# A search among crystals that contain hafnium for a given formation energy

We look for a crystal among 15 crystals that contain hafnium whose formation energy is -0.46 eV/atom, to within 0.10 eV/atom. Each candidate is calculated in turn with PBE, using the unnamed code.

Earlier calculations provide the mean nearest-neighbour distance for every candidate, as summarised below.

\begin{tabular}{lrr}
\hline
candidate & structure & mean nearest-neighbour distance (Å) \\
\hline
HfTiSi2Ge2 & F222 & 2.64 \\
HfTiSiGe & Pmma & 2.70 \\
Hf2Ta3CrSb2 & Pm & 2.71 \\
BaSrHfTiO6 & Pmm2 & 2.12 \\
Zr3HfO8 & I-42m & 2.07 \\
HfGeO4 & Cmmm & 1.96 \\
ZrHfGe2O8 & C222 & 1.95 \\
HfTi2RuO8 & P2 & 1.96 \\
HfWCN & P3m1 & 2.22 \\
ZrHfSi2O8 & I-4 & 1.75 \\
ZrHfN2 & P4/nmm & 2.27 \\
HfNbSiO6 & Imm2 & 1.99 \\
ScHf3N4 & Pm-3m & 2.27 \\
Zr3HfO8 & C2/m & 2.11 \\
Hf3SnTeSe2S5 & Cm & 2.61 \\
\hline
\end{tabular}

In earlier results for crystals that contain hafnium, crystals with a larger mean nearest-neighbour distance were mostly found to have a higher formation energy. This is taken into account when selecting the next candidate.

For HfWCN, the first crystal calculated, the result is -0.58 eV/atom. To bring the value up, we go to a larger mean nearest-neighbour distance. The candidate ZrHfN2, at 2.27 Å, gives -1.70 eV/atom. Against expectation, the result for ZrHfN2 is further off. The mean nearest-neighbour distance is only a rough guide, and the search proceeds. Since the value is too low, the next candidate is Hf3SnTeSe2S5, with a larger mean nearest-neighbour distance of 2.61 Å. Its result is -1.09 eV/atom. This is too low, so a crystal with a larger mean nearest-neighbour distance is next: Hf2Ta3CrSb2, whose mean nearest-neighbour distance is 2.71 Å. It gives -0.03 eV/atom. Following a straight line through the last two results, the target should lie near a mean nearest-neighbour distance of 2.67 Å. The closest remaining candidate, HfTiSi2Ge2 at 2.64 Å, gives -0.44 eV/atom. It matches the target of -0.46 eV/atom within the tolerance, and the search stops after five runs.